Matching a set electron mean free path at 300 K within crystals that contain lanthanum

The target is an electron mean free path at 300 K of 5.80 nm, with a tolerance of 0.30 nm, among 10 crystals that contain lanthanum. Each candidate is calculated in turn with r2SCAN in the unnamed code. Listed below is the Fermi velocity of the candidates, as found in earlier calculations.

```
candidate           mean Fermi velocity (×10⁵ m/s)
LaCu2 (P6/mmm)                                5.70
La2InSi (Amm2)                                2.39
La2AlSi (Amm2)                                2.65
LaPd3 (Cu3Au type)                            7.88
LaHfN2 (R-3m)                                 7.17
LaMg3 (Fm-3m)                                 6.14
LaS (NiAs type)                               3.87
LaH (NiAs type)                               3.25
LaH2 (fluorite)                               5.33
LaZrN2 (R-3m)                                 7.37
```

Guided by earlier results for crystals that contain lanthanum, the search assumes that a higher Fermi velocity mostly means a longer electron mean free path at 300 K.

The search begins with LaMg3, which gives 9.09 nm.

Too high. The search turns to LaH2, whose Fermi velocity of 5.33 ×10⁵ m/s is lower, and finds 8.10 nm.

A straight line through the last two results puts the target at a Fermi velocity of about 3.45 ×10⁵ m/s. Of the remaining candidates, LaH comes nearest (3.25 ×10⁵ m/s), and it gives 4.44 nm.

By a linear estimate from the last two results, the target corresponds to a Fermi velocity of about 4.02 ×10⁵ m/s. Among those left, LaS is nearest with 3.87 ×10⁵ m/s. It gives 5.82 nm.

Here the search is complete. This is the crystal that matches 5.80 nm.